Which of 13 crystals with the wurtzite structure has a lattice parameter c within 0.1000 Å of 4.9921 Å? Candidates are calculated one by one with rev-vdW-DF2 in VASP. Each candidate's mean atomic mass is known beforehand and is given in the table below.

\begin{tabular}{lr}
\hline
candidate & mean atomic mass (u) \\
\hline
CdSe & 95.7 \\
ZnO & 40.7 \\
HgS & 116.3 \\
CdO & 64.2 \\
HgBr & 140.2 \\
CdTe & 120.0 \\
AsS & 53.5 \\
SnC & 65.4 \\
AlSb & 74.4 \\
SnSe & 98.8 \\
AlN & 20.5 \\
GaN & 41.9 \\
GeSe & 75.8 \\
\hline
\end{tabular}

For crystals with the wurtzite structure, earlier results link a higher mean atomic mass with a larger lattice parameter c in most cases. Candidates are picked on that basis.

1. The search starts with CdSe, which gives 7.1167 Å.
2. Since the value is above the target, a crystal with a lower mean atomic mass is chosen next. This is ZnO (40.7 u), which gives 5.2725 Å.
3. To bring the value down, AlN is calculated next, with a lower mean atomic mass of 20.5 u. It yields 5.0038 Å.

This is within the tolerance. The search ends after three runs with this crystal.